We want to find the shear strain between [1-100] and [11-20] at which Al4C3 (R-3m) has a minimum direct gap of 2.70 eV, with a tolerance of 0.01 eV. To do this, we run mBJ calculations in VASP at several settings. Before these calculations, the structures had been relaxed with another method, HSE06. The calculations can only be run at the following settings: 0, +1.2, +2.4 and +3.6 %.

To start, we try 0 %, which gives 2.73 eV. With the starting setting at one extreme and its result too high, the remaining options all lay in one direction. Following that direction, +1.2 % was run next and gave 2.70 eV. This meets the target within the tolerance, and the search stops here. All together, two runs were made.